## Screening of crystals of four elements for maximum zone-centre phonon frequency without LO shift

The search seeks, among 11 crystals of four elements, one with a maximum zone-centre phonon frequency without LO shift of 349.29 cm⁻¹ to within 20.00 cm⁻¹, calculating each candidate in turn with PET-OMAD-S in UPET 0.3.1. The table lists the known mean atomic mass of every candidate.

```
candidate     structure  mean atomic mass (u)
Ga2B2PN3           Amm2                  29.3
Al2InBi2As           Cm                 110.3
AlGa3As3P            Pm                  61.5
Be2GeSnP4           I-4                  41.7
Cs2Pb2Br3Cl3      P-4m2                 102.6
Al3Ga5Sb3As5       P3m1                  73.1
YAlIn2N4             Pm                  50.2
YAl2GaN4          P-42m                  33.6
Zr2TaC2N           P3m1                  66.9
HfPdSiP          P4/nmm                  86.0
YCuAsP           P4/nmm                  64.6
```

Candidates are selected according to a trend among crystals of four elements: earlier results show that a higher mean atomic mass mostly goes with a lower maximum zone-centre phonon frequency without LO shift.

For Zr2TaC2N, the first candidate, the maximum zone-centre phonon frequency without LO shift comes out as 623.05 cm⁻¹. The value is too high. Cs2Pb2Br3Cl3 is calculated next, because its mean atomic mass of 102.6 u is higher. The result is 214.40 cm⁻¹. From the last two results, a linear estimate gives a mean atomic mass of about 90.8 u. The closest candidate left is HfPdSiP (86.0 u), which gives 298.03 cm⁻¹. A straight line through the last two results puts the target at a mean atomic mass of about 75.8 u. Of those left, Al3Ga5Sb3As5 comes nearest (73.1 u) and gives 347.05 cm⁻¹. This crystal is therefore the one sought, and the search ends.